Search over share of W replaced by Fe for a target density in W (bcc)

For W (bcc), we searched for the share of W replaced by Fe at which the density equals 19.0 g/cm³ to within 0.5 g/cm³, using SevenNet-l3i5 as implemented in SevenNet. Only the settings 0, 25, 50, 75 and 100 % are accessible in these calculations.

A first run at 25 % gives 16.5 g/cm³. This falls short of the target. A second run, at 0 %, is needed to see which way the value moves, and it gives 18.8 g/cm³. This is within the tolerance of the target, and the search ends here.